PBE calculations with GPAW locate the biaxial strain in the (0001) plane giving Sr2NCl (R-3m) a minimum direct gap of 1.939 eV (tolerance 0.005 eV). The accessible settings are restricted to -4.5, -3, -1.5 and 0 %.

We begin at -4.5 % and obtain 1.857 eV. Since the first run used an end setting and fell short, the remaining candidates lie on one side only. The next run, at -3 %, gives 1.901 eV.

A straight line through the last two runs reaches the target at about -1.7 %. The nearest available setting, -1.5 %, gives 1.937 eV. With this result within tolerance, the search for 1.939 eV ends.